Using the unnamed code with r2SCAN, we search for the biaxial strain in the (001) plane that gives Al2Cu (I4/mcm) a density of 4.46 g/cm³, accepting any result within 0.01 g/cm³ of this value. Only the settings 0, +0.8, +1.6 and +2.4 % are admissible in the runs, which means that the search proceeds over these values alone.

At 0 %, the starting point of the search, the result is 4.52 g/cm³. As the current result is too high and stretching a crystal usually lowers its density, the search continues on the side this indicates, with +1.6 %. That run gives 4.41 g/cm³. A linear estimate based on the two latest runs puts the target near +0.87 %. Running at +0.8 %, the nearest available setting, we obtain 4.47 g/cm³. The result therefore agrees with the target of 4.46 g/cm³ within the tolerance, and no further runs are needed.

The complete sequence of runs, from the first to the last, is given in the following table.

```
strain (%)	density (g/cm³)
0	4.52
1.6	4.41
0.8	4.47
```